A wanted mean nearest-neighbour distance for In2SeS (R3m), reached by changing the biaxial strain in the (0001) plane

The mean nearest-neighbour distance of In2SeS (R3m) should reach 2.6183 Å within 0.0010 Å. The biaxial strain in the (0001) plane is varied to find the point. Method: PBE+D3(BJ), program: VASP. The available settings are 0, +0.75, +1.5 and +2.25 %. No others can be run.

At 0 %, the first calculation gives 2.5981 Å. The value so far is too low. It is known that stretching a crystal usually moves its atoms apart. So the next setting is +1.5 %. It gives 2.6117 Å. Drawing a straight line through the two latest runs points to about +2.23 %. So the next run is at +2.25 %, which gives 2.6186 Å. The value is within the tolerance. The target was 2.6183 Å. Runs made: three runs.

The table below gives every run described above, in order.

| strain (%) | mean nearest-neighbour distance (Å) |
|---|---|
| 0 | 2.5981 |
| 1.5 | 2.6117 |
| 2.25 | 2.6186 |